## Search among crystals that contain phosphorus for a target maximum zone-centre phonon frequency without LO shift

Among 12 crystals that contain phosphorus, we look for one with a maximum zone-centre phonon frequency without LO shift of 472 cm⁻¹ within 30 cm⁻¹. The maximum zone-centre phonon frequency without LO shift is calculated for one candidate at a time with rev-vdW-DF2 in Quantum ESPRESSO 7.5.

The mean atomic mass is available for all candidates and appears in the following table.

| candidate | mean atomic mass (u) |
|---|---|
| Cd2PI (P3m1) | 95.67 |
| LiPO2 (P4mm) | 17.48 |
| B2PN (Amm2) | 16.65 |
| PCl3 (P6_3) | 34.33 |
| BP (Fmm2) | 20.89 |
| P2Te2Se (R-3m) | 79.22 |
| GaBAsP (R3m) | 46.61 |
| AlSnPS (P3m1) | 52.18 |
| BP (P6_3/mmc) | 20.89 |
| P2O3 (Fd-3m) | 21.99 |
| BP (P-6m2) | 20.89 |
| GaP (Fmm2) | 50.35 |

Earlier results for crystals that contain phosphorus show that those with a higher mean atomic mass mostly have a lower maximum zone-centre phonon frequency without LO shift. This guides the choice among the candidates.

Candidate 1 is GaP. Its maximum zone-centre phonon frequency without LO shift is 428 cm⁻¹. The value lies below the target. The next choice is PCl3, with a lower mean atomic mass of 34.33 u. It gives 474 cm⁻¹. The result agrees with the target of 472 cm⁻¹ within the tolerance. This crystal is the one looked for.